### Searching crystals of space group Pmm2 for a wanted shear modulus

Here we ask which of 8 crystals of space group Pmm2 comes within 4.0 GPa of a shear modulus of 133.7 GPa. Calculations with PET-MAD-S 1.6 in UPET are run for one candidate after another. Here are the values of mean nearest-neighbour distance for the candidates, known from earlier calculations.

| candidate | mean nearest-neighbour distance (Å) |
|---|---|
| Cu3Ag3Sn2 | 2.748 |
| Si3PbC4 | 1.931 |
| Cd3Cu5 | 2.633 |
| GaIn7As4P4 | 2.530 |
| In2B2AsP3 | 2.183 |
| HfNb3N4 | 2.214 |
| TiZnSeC | 2.130 |
| ZnGeCS | 2.062 |

For crystals of space group Pmm2, earlier results point to an opposite trend: a larger mean nearest-neighbour distance mostly means a lower shear modulus. That trend guides our choice.

The first candidate is Cd3Cu5, and its shear modulus comes out at 27.0 GPa. Too low. The next candidate should have a smaller mean nearest-neighbour distance, so we pick ZnGeCS, with 2.062 Å, and get 62.0 GPa. The result is below the target. We therefore move to a smaller mean nearest-neighbour distance and try Si3PbC4 (1.931 Å), which gives 135.5 GPa. This is the crystal that meets the target, found after three runs.